Calculations with PBE in the unnamed code are run on one candidate at a time to find which of 11 crystals of space group P3m1 has a minimum optical phonon frequency of 32.4 cm⁻¹, within 3.0 cm⁻¹. Values of the mean nearest-neighbour distance for all candidates, taken from earlier calculations, appear in the following table.

| candidate | mean nearest-neighbour distance (Å) |
|---|---|
| Al3CuPt | 2.493 |
| TaW2MoN4 | 2.176 |
| CdHgS2 | 2.576 |
| Sc3Ga5N8 | 1.996 |
| FeCuSeO | 2.095 |
| AlCuO2 | 1.837 |
| AlGa2Sb3 | 2.690 |
| Sc2GaN3 | 2.036 |
| SiPb3Se | 2.883 |
| ZnSiN2 | 1.791 |
| YAlGaN3 | 2.181 |

Earlier results for crystals of space group P3m1 show that those with a larger mean nearest-neighbour distance mostly have a lower minimum optical phonon frequency, and this guided the choice of candidates.

The search begins with YAlGaN3, and the calculation gives 62.2 cm⁻¹.

To bring the value down, the search turns to Al3CuPt, which has a larger mean nearest-neighbour distance of 2.493 Å. Its result is 107.2 cm⁻¹.

With Al3CuPt, the result moved the wrong way despite the rule of thumb, so other factors besides the mean nearest-neighbour distance play a part. The search is continued. Being above the target, this calls for a larger mean nearest-neighbour distance. The next candidate is therefore SiPb3Se, whose mean nearest-neighbour distance of 2.883 Å leads to 15.3 cm⁻¹.

A linear estimate from the last two results suggests a mean nearest-neighbour distance of about 2.810 Å. Among the crystals not yet calculated, AlGa2Sb3 is the closest, at 2.690 Å, and its result is 29.0 cm⁻¹.

From a straight line through the previous two points, the target should correspond to a mean nearest-neighbour distance of about 2.642 Å. The candidate nearest to this is CdHgS2, with 2.576 Å, which gives 32.1 cm⁻¹.

With this the search ended, since this crystal meets the target of 32.4 cm⁻¹, after five runs in total.